The question here is which biaxial strain in the (0001) plane gives MoN (P6_3mc) a mean nearest-neighbour distance of 2.152 Å, to within 0.001 Å. Calculations with PBE, run in VASP 6.6.1, are used to answer it. The possible settings for a run are limited to -2, -1, 0, +1 and +2 %, so the answer has to be found among these values.

We begin at +2 %, which yields 2.157 Å. Because stretching a crystal usually moves its atoms apart, a result that is too high tells us which side to search next. The protocol takes 0 % and obtains 2.148 Å.

A straight line through the last two runs reaches the target at about +0.9 %. The nearest available setting is +1 %, which gives 2.153 Å. The result lies close enough to the target of 2.152 Å, and the search stops after three runs.

All runs of this procedure are summarised in the following table, in chronological order.

```
strain (%)  mean nearest-neighbour distance (Å)
2                                         2.157
0                                         2.148
1                                         2.153
```